Goal: a longitudinal speed of sound of 8.89 km/s, within 0.06 km/s, among 11 crystals that contain aluminium. One candidate per run, calculated with HSE06 in the unnamed plane-wave code. Each candidate's mean nearest-neighbour distance, as obtained in earlier calculations, is given here.

```
candidate,mean nearest-neighbour distance (Å)
ScAlN2 (P-4m2),1.97
ZrHfAl4 (F-43m),2.79
Al2Ru (Pnma),2.54
V2Al (I4/mmm),2.55
Ti6AlSnC2 (Fm-3m),2.26
TiAlPt2 (P4/mmm),2.67
AlRu3Mo2 (P4/mmm),2.61
Mn2Al (I4/mmm),2.38
TiAlCu2 (P4/mmm),2.60
Zr3Al3NiCu2 (P-62m),2.56
Al4Ni3Ru (P4/mmm),2.50
```

For crystals that contain aluminium, the longitudinal speed of sound is mostly lower where the mean nearest-neighbour distance is larger, according to earlier results. The next candidate is chosen on this basis. Run 1: Al2Ru, giving 6.98 km/s. Too low. A candidate with a smaller mean nearest-neighbour distance is next, Ti6AlSnC2 (2.26 Å), which gives 7.44 km/s. Next, with a smaller mean nearest-neighbour distance: ScAlN2 (1.97 Å), giving 8.85 km/s. The crystal therefore meets the target 8.89 km/s, which completes the search.